**Sifting through films that contain chromium for a given net spin moment per atom**

There are 12 films that contain chromium to choose from, and the target is a net spin moment per atom of 1.152 μB, within 0.060 μB. Each candidate gets its own LDA calculation in CP2K. The structures themselves come from an earlier relaxation with PBEsol. For every candidate, the density of states near the Fermi level is known from previous calculations:

```
candidate            crystal structure                    film  DOS within 0.2 eV of the Fermi level (states/eV per atom)
CrTe(10-10)                  NiAs type                   3.5 Å                                                      0.347
Cr2SbAs(100)                    Pmn2_1                   3.6 Å                                                      0.545
CrB2(11-20)                     P6/mmm                   5.9 Å                                                      0.424
Cr3B2(101)                      P4/mbm                   5.1 Å                                                      0.904
CrB(001)                          Cmcm                   4.3 Å                                                      0.785
CrMoSi2(001)                      P2_1                   4.7 Å                                                      0.876
CrSn2(0001)                     P6_422                   7.4 Å                                                      0.740
CrSb(10-10)                  NiAs type                   6.8 Å                                                      0.545
Ti8Cr4C3O3(110)                      –  7 Å, Cr at the surface                                                      1.346
CrMo3C2N2(11-20)                 P-3m1                   4.2 Å                                                      0.749
Cr2SbTe(11-20)                   P-6m2                   8.0 Å                                                      0.574
Ti3V10Cr2C10(11-20)                  –  7 Å, Cr at the surface                                                      0.748
```

For films that contain chromium, earlier calculations suggest that the net spin moment per atom is mostly smaller when the density of states near the Fermi level is higher. The choice of candidates follows that trend.

To begin, CrMo3C2N2(11-20) is calculated. Its net spin moment per atom is 0.068 μB. Since the value is below the target, CrTe(10-10) follows, its density of states near the Fermi level of 0.347 states/eV per atom being lower. It returns 1.989 μB. Above the target, then. Next in line is Cr2SbTe(11-20), chosen for its higher density of states near the Fermi level of 0.574 states/eV per atom, and it gives 1.630 μB. Too high, then. Next is CrSn2(0001), whose density of states near the Fermi level of 0.740 states/eV per atom is higher, and it yields 1.121 μB. That matches the target of 1.152 μB, so this crystal is the one sought.